### AlIn3P4 (P-43m): strain along [111] under uniaxial stress required for a target minimum direct gap

At what strain along [111] under uniaxial stress does the minimum direct gap of AlIn3P4 (P-43m) come to 1.065 eV, within 0.005 eV? This is settled by calculations with PBEsol in CP2K. No settings other than -3, -2, -1 and 0 % were accessible to the calculations.

A first calculation at 0 % gives 1.090 eV. The first run, at the extreme end of the available settings, gives a value above the target, so only the settings on one side remain. The next is −2 %, which gives 1.037 eV. Drawn through the last two runs, a straight line meets the target at about −0.9 %. The next run is at −1 %, the nearest setting, and gives 1.067 eV. The search thus ends after three runs, the target of 1.065 eV being met within the tolerance.

In order of execution, the runs are as follows.

| strain (%) | minimum direct gap (eV) |
|---|---|
| 0 | 1.090 |
| −2 | 1.037 |
| −1 | 1.067 |